To identify which of 12 crystals that contain barium reaches a formation energy of -3.20 eV/atom within 0.10 eV/atom, the formation energy is calculated candidate by candidate with PBEsol as implemented in GPAW 26.7.0.

The following table lists the candidates together with their volume per atom, taken from earlier calculations.

```
candidate   structure  volume per atom (Å³)
BaPd2TeC         P4mm                  20.5
Ba2TiSnO6        Pmm2                  13.4
Ba2Ge3           Imm2                  31.1
BaTiO3           Amm2                  12.8
Ba2ZnTeO6       Fm-3m                  13.4
BaCd2Sb2        P-3m1                  31.3
BaTeS2        P-42_1m                  25.7
BaZrNbPbO6      F-43m                  13.8
Ba2Ag2TeC       P-6m2                  26.2
BaGa2CdPd      P4/nmm                  22.4
BaSeS3         P2_1/m                  25.9
Ba2ZrPbO6       Fm-3m                  15.0
```

Earlier results indicate that, within crystals that contain barium, the formation energy mostly rises with the volume per atom: those with a larger volume per atom have a higher formation energy. The search was directed on this basis.

The first crystal examined is BaZrNbPbO6, and its formation energy is -2.71 eV/atom. This result is too high, so a crystal with a smaller volume per atom is taken next: BaTiO3, with a volume per atom of 12.8 Å³. It gives -3.19 eV/atom. This crystal is therefore the one that was sought, and the search was concluded after two runs.